Finding the pressure that gives InCd2Ag4Pd (R-3m) a target lattice parameter c

The question here is at which pressure the lattice parameter c of InCd2Ag4Pd (R-3m) reaches 23.24 Å, within 0.03 Å, and we answer it with PET-OMat-S calculations in UPET 0.3.1. Only the settings 0, 1.5, 3, 4.5 and 6 GPa are available for runs, so the search is limited to these.

The search begins at 0 GPa, where the value is 23.56 Å. Our current value is too high. Physics points the way here: pressure usually shortens the lattice parameters. Following that, we moved to 1.5 GPa and obtained 23.39 Å. Fitting a straight line through the two most recent results gives about 2.8 GPa, and the nearest setting, 3 GPa, yields 23.24 Å. This meets the tolerance, and the search is finished.